The maximum zone-centre phonon frequency without LO shift of 13 crystals that contain sulfur is calculated one by one with CHGNet 0.3.0 in the chgnet package until one comes within 10.0 cm⁻¹ of 466.6 cm⁻¹. The following table lists the mean nearest-neighbour distance of each candidate, taken from earlier calculations.

| candidate | structure | mean nearest-neighbour distance (Å) |
|---|---|---|
| LaS | rock salt | 2.9384 |
| ZnHgSeS | R3m | 2.4610 |
| Cr2S3O3 | Cmmm | 2.0054 |
| NbS | NiAs type | 2.5540 |
| Cd2TeS | P4/mmm | 2.9097 |
| Co2CuS4 | spinel | 2.2587 |
| ZnS | rock salt | 2.5573 |
| Bi2SO2 | I4/mmm | 2.5101 |
| NdS | rock salt | 2.8760 |
| Al2S3 | R-3 | 2.4088 |
| HgS | P6_3mc | 2.5968 |
| Ga2S3 | R-3c | 2.3129 |
| ZrSO | half-Heusler | 2.5051 |

Since earlier results for crystals that contain sulfur show that those with a larger mean nearest-neighbour distance mostly have a lower maximum zone-centre phonon frequency without LO shift, the mean nearest-neighbour distance of each candidate offered a guide to where its maximum zone-centre phonon frequency without LO shift would lie.

Starting with HgS, the calculation gives 275.3 cm⁻¹. This is below the target, and Co2CuS4 is chosen next for its smaller mean nearest-neighbour distance of 2.2587 Å. It yields 289.6 cm⁻¹. The result is too low. Turning to a smaller mean nearest-neighbour distance, the next candidate is Cr2S3O3 (2.0054 Å), which gives 473.4 cm⁻¹. The crystal therefore meets the condition, and no further candidates need to be checked.